Screening crystals that contain carbon for a chosen effective electron mass

The aim is to find, among 8 crystals that contain carbon, a crystal whose effective electron mass is 0.360 mₑ to within 0.020 mₑ. Each candidate is calculated in turn with WC using SIESTA 5.4.2. Before these calculations, all structures had been relaxed with PBE.

Here are the values of band gap for the candidates, all from earlier calculations:

| candidate | structure | band gap (eV) |
|---|---|---|
| Si4GeC5 | R3m | 1.842 |
| CaCdC2O6 | R-3 | 3.260 |
| Na2CO3 | P6_3/mmc | 3.241 |
| ZnCdC2O6 | R-3 | 3.041 |
| Si4PbC5 | R3m | 0.322 |
| TiSi4C5 | R3m | 0.871 |
| MgCdC2O6 | R-3 | 3.403 |
| Si2SnC3 | Cm | 0.810 |

In earlier results for crystals that contain carbon, those with a larger band gap have mostly had a larger effective electron mass as well, and this guides the choice here.

First up is TiSi4C5, with a result of 1.004 mₑ.

The result is too high, so a crystal whose band gap is smaller comes next. That is Si4PbC5 (0.322 eV), which gives 0.370 mₑ.

This crystal fits the requirement, so no further candidates need to be checked.